This search covers 8 crystals of two elements. The target is a linear thermal expansion coefficient at 300 K of 12.7 ×10⁻⁶/K, within 0.3 ×10⁻⁶/K, calculated with PBEsol in VASP 6.6.1 for one candidate at a time. The table below lists the bulk modulus for each candidate, taken from earlier calculations.

| candidate | structure | bulk modulus (GPa) |
|---|---|---|
| CsCl | CsCl type | 18.71 |
| SnC | zinc blende | 134.29 |
| VSi2 | P6_422 | 188.01 |
| Cr3Sn | Pm-3n | 218.11 |
| Hf3Ge | Pm-3n | 124.86 |
| AgIr3 | Cu3Au type | 300.45 |
| MoC | P6_3/mmc | 292.59 |
| LaHg | CsCl type | 58.61 |

The choice is guided by earlier results for crystals of two elements: in these, a higher bulk modulus mostly accompanies a smaller linear thermal expansion coefficient at 300 K.

1. The first candidate is MoC, whose linear thermal expansion coefficient at 300 K comes out as 3.7 ×10⁻⁶/K.
2. The value lies below the target. The next candidate has a lower bulk modulus: Cr3Sn, at 218.11 GPa, which gives 8.3 ×10⁻⁶/K.
3. A linear estimate places the target at a bulk modulus of about 146.87 GPa. Among the remaining candidates, SnC is nearest with 134.29 GPa, and its result is 4.0 ×10⁻⁶/K.
4. With SnC, the value moved the wrong way, despite the guide. The bulk modulus does not account for everything, and further candidates are calculated. As the value is below the target, LaHg is tried next, having a lower bulk modulus (58.61 GPa). It yields 12.6 ×10⁻⁶/K.

The crystal therefore meets the requirement, and the search stops after four runs.